Calculations with RPBE in VASP 6.6.1 determine at which pressure the band gap of AlPO4 (P3_221) comes to 6.24 eV within 0.03 eV. A preceding relaxation with PBE provides the crystal structures used here. The available settings are limited to 0, 5, 10, 15 and 20 GPa.

A first run at 0 GPa gives a value of 5.73 eV. The result at the extreme setting lies below the target, which leaves settings on a single side. Of these, 5 GPa is the next to run, and it returns 6.06 eV. From a straight line through the two most recent runs, the target lies at roughly 7.7 GPa. At 10 GPa, the closest available setting, we find 6.23 eV. The result meets the target of 6.24 eV within the tolerance, so the search stops after three runs.